We search for the share of Mn replaced by Hf at which the mean nearest-neighbour distance of Mn3As2 (C2/m) equals 2.69 Å within 0.01 Å, using SevenNet-l3i5 in SevenNet. Runs can only be done at 0, 66.7, 83.3 and 100 %. Nothing in between is available.

We start at 66.7 % and obtain 2.55 Å. The first value lies below the target. Which way to move is not yet known, so a second run follows at 0 %, with 2.45 Å. Since the last step led away from the target, we go to the other side, to 83.3 %, and obtain 2.65 Å. Joining the last two results by a straight line gives about 100 % for the target. At 100 %, the nearest setting, the result is 2.69 Å. The target of 2.69 Å is met within the tolerance, and the search finishes after four runs.